### Selection from crystals that contain nitrogen on the basis of effective electron mass

Among 10 crystals that contain nitrogen, the one with an effective electron mass of 0.446 mₑ, within 0.010 mₑ, was sought. The effective electron mass was calculated for one candidate at a time at the r2SCAN level with the unnamed code.

Values of the minimum direct gap are available from earlier calculations for all candidates and are collected in the following table.

<table>
<tr><th>candidate</th><th>structure</th><th>minimum direct gap (eV)</th></tr>
<tr><td>BeSiN2</td><td>Pna2_1</td><td>5.96</td></tr>
<tr><td>YAl2GaN4</td><td>I4/mmm</td><td>2.29</td></tr>
<tr><td>B6PN5</td><td>P31m</td><td>4.04</td></tr>
<tr><td>HfSi5N8</td><td>R-3m</td><td>2.45</td></tr>
<tr><td>B6PN5</td><td>Cm</td><td>2.37</td></tr>
<tr><td>Ge3Sn3N8</td><td>Cc</td><td>1.65</td></tr>
<tr><td>Y4AlGaN6</td><td>Cm</td><td>2.39</td></tr>
<tr><td>Al3InN4</td><td>P3m1</td><td>1.86</td></tr>
<tr><td>Sc4GaInN6</td><td>Pm</td><td>1.47</td></tr>
<tr><td>Sc2AlIn2N5</td><td>R3m</td><td>2.70</td></tr>
</table>

For crystals that contain nitrogen, earlier results indicate that the effective electron mass is mostly larger when the minimum direct gap is larger. This relation was applied in selecting the candidates. The first candidate was HfSi5N8, for which an effective electron mass of 0.471 mₑ was obtained. The value being above the target, the next candidate was B6PN5 (Cm), which has a smaller minimum direct gap (2.37 eV). It gave 0.442 mₑ. Agreement within the tolerance was thereby obtained, and the search among the crystals was ended after two runs.